We seek the biaxial strain in the (100) plane that brings the in-plane stress of TiSi2O6 (C2) to -0.454 GPa, within 0.040 GPa, using PBEsol calculations in VASP 6.6.1. Only the settings -1, -0.5, +0.5 and +1 % are available for calculation.

The first run is at -0.5 % and gives -0.202 GPa. The value so far is too high. Since more stretching needs more tensile stress, the next setting is -1 %, on the side this indicates. It gives -0.428 GPa. That meets the target: -1 %, with -0.428 GPa, after two runs.